Which of 14 films with (010) faces has a density of states near the Fermi level of 1.4 states/eV per atom, within 0.1 states/eV per atom? Candidates are calculated one at a time with r2SCAN using the unnamed code. The table below lists the mean nearest-neighbour distance of each candidate. These values come from earlier calculations.

```
candidate,crystal structure,film,mean nearest-neighbour distance (Å)
Ti5Nb(010),Cm,5.7 Å,2.70
Cd5HgO6(010),C2/m,5.0 Å,2.29
Nb2AsP(010),Imm2,8.5 Å,2.52
TiNb3O8(010),Cmmm,10.4 Å,1.94
VSn2(010),Fddd,7.1 Å,2.67
LuRuB4(010),Pbam,17.1 Å,1.95
TiW2(010),Cmmm,20.2 Å,2.68
TiCoMo(010),Ima2,8.8 Å,2.44
AlCu(010),C2/m,4.0 Å,2.48
TaWMo2(010),Cmm2,4.6 Å,2.57
Th3ZrSi2Ge2(010),–,"12 Å, Zr at the surface",2.80
TiTaSi4(010),Amm2,7.1 Å,2.46
Zr3PtRuW2Si2(010),–,"12 Å, Pt at the surface",2.59
Zr3TiN2(010),Amm2,3.8 Å,2.15
```

Among films with (010) faces, a larger mean nearest-neighbour distance usually goes with a higher density of states near the Fermi level. The search uses this to pick the next candidate. Candidate one is TaWMo2(010). Its calculated density of states near the Fermi level is 1.0 states/eV per atom. The last result is too low. A larger mean nearest-neighbour distance should help, so Ti5Nb(010) (2.70 Å) is calculated. It gives 1.3 states/eV per atom. This crystal is the one that was searched for.